To find where the uniaxial stress of Fe3CoB4 (Pm) comes to −5.5 GPa, within 0.8 GPa, we vary the strain along [010] under uniaxial stress and calculate each setting with PET-OMat-S in UPET. Only the settings -3, -1.5, +1.5 and +3 % are available for calculation.

Starting at −1.5 %, we get −4.1 GPa. So far the result is too high, and physics points the way: more stretching needs more tensile stress. The search therefore tries −3 % and obtains −8.2 GPa. Neither −3 % nor −1.5 % hits the target within the tolerance, although these neighbouring settings bracket −5.5 GPa. The closest result belongs to −1.5 %, at −4.1 GPa. Drawing a straight line between the two gives an estimate of about −2.0 % for where the target lies.